This search covers 14 crystals of two elements. The goal is a minimum direct gap of 3.674 eV, within 0.100 eV. Candidates are calculated one at a time with OFR2 in VASP. Previous calculations provide the volume per atom for all candidates. They are listed in the following table.

```
candidate     structure  volume per atom (Å³)
La2Se3            P-3m1                 29.09
Li2O             rutile                  9.38
CdSe           wurtzite                 28.26
La2S3             P-3m1                 25.85
BAs                R-3m                 13.91
Li2O       antifluorite                  7.92
SiS2              I-42d                 21.64
BP                 R-3m                 11.76
Na2O             rutile                 16.06
BeTe        zinc blende                 22.36
SrO2               Cmcm                 17.07
CdSe        zinc blende                 28.20
GeTe                R3m                 26.39
Rb2O             rutile                 29.72
```

We know something about crystals of two elements from earlier results. When their volume per atom rises, their minimum direct gap mostly falls. So a candidate with a larger volume per atom likely has a smaller minimum direct gap.

1. The first candidate is Li2O (antifluorite). Its minimum direct gap comes out as 5.711 eV.
2. The result is above the target. The next candidate should have a larger volume per atom. We take SrO2, whose volume per atom is 17.07 Å³. It gives 2.817 eV.
3. The last two results give a linear estimate. The target should lie at a volume per atom of about 14.36 Å³. Among those left, BAs is closest at 13.91 Å³. It yields 2.112 eV.
4. With BAs, the result moved in the wrong direction. The rule of thumb failed here. Other factors besides the volume per atom must matter. The search goes on. We are below the target. Next is Li2O (rutile), with a smaller volume per atom of 9.38 Å³. Its result is 3.644 eV.

This is the crystal we were looking for. The search stops here.